We have 9 crystals of three elements. We want one with a volume per atom of 10.9 Å³, give or take 0.4 Å³. Each candidate is calculated in turn with MACE-MPA-0 in MACE 0.3.16. For each candidate, the mean atomic mass is already known:

| candidate | structure | mean atomic mass (u) |
|---|---|---|
| NbFeO4 | P2/c | 35.5 |
| HfTiSi2 | Pmn2_1 | 70.6 |
| Mg4ReN4 | P-43m | 37.7 |
| Mg2TeS | R-3m | 52.1 |
| ZrTaSi2 | Pm | 82.1 |
| MgZn2S3 | P3m1 | 41.9 |
| Sc3CoC4 | Immm | 30.2 |
| B4As3N | R3m | 35.3 |
| In2HgS4 | spinel | 79.8 |

For crystals of three elements, mean atomic mass and volume per atom tend to rise together. A higher mean atomic mass mostly means a larger volume per atom. This trend steers the search. We start with NbFeO4. The result is 11.4 Å³. Too high. The next choice is B4As3N, whose mean atomic mass is lower, at 35.3 u. Its result is 12.2 Å³. The result for B4As3N moved away from the target, against the rule of thumb. So the mean atomic mass is not all that counts. The search continues. We are above the target. We pick a crystal with a lower mean atomic mass. That is Sc3CoC4, with 30.2 u, and it gives 11.1 Å³. This crystal is the one sought. The search took three runs.